At which pressure does the mean nearest-neighbour distance of ScGaIn2N4 (Cm) come to 2.0264 Å, within 0.0020 Å? This is answered by PBEsol calculations carried out in VASP. Only 0, 2.5, 5 and 7.5 GPa are supported as settings for new runs.

At 0 GPa, a value of 2.0369 Å is obtained. It is known that pressure usually brings the atoms closer together. With the current value too high, 5 GPa was therefore chosen next, and 2.0161 Å was obtained. The linear estimate based on the last two runs is 2.5 GPa. Taking the nearest available setting, 2.5 GPa, yields 2.0262 Å. This result lies within the tolerance of the target value, so no further runs were made.

Listed below are all of the runs mentioned, in the order in which they were performed.

```
pressure (GPa)	mean nearest-neighbour distance (Å)
0	2.0369
5	2.0161
2.5	2.0262
```